The task is to find the biaxial strain in the (100) plane at which Al2GaN3 (C222) has a band gap of 4.8 eV. A result within 0.1 eV counts. We use PBE0@PBE in GPAW 26.7.0. Before these calculations, each structure was relaxed with r2SCAN. Keep in mind that we cannot pick any setting we like. Runs exist for 0, +1, +2 and +3 % and nothing else.

Our starting point is 0 %. There the value is 5.2 eV.
The first run sat at the edge of the available settings. Its result was too high, so every remaining candidate lies on one side. We try +2 % and get 5.0 eV.
We moved toward the target but stopped short. The next run is at +3 %, further on. The result is 4.8 eV.
That meets the tolerance. No further runs are needed.

Here is the full list of runs. The order is the order of calculation.

<table>
<tr><th>strain (%)</th><th>band gap (eV)</th></tr>
<tr><td>0</td><td>5.2</td></tr>
<tr><td>2</td><td>5.0</td></tr>
<tr><td>3</td><td>4.8</td></tr>
</table>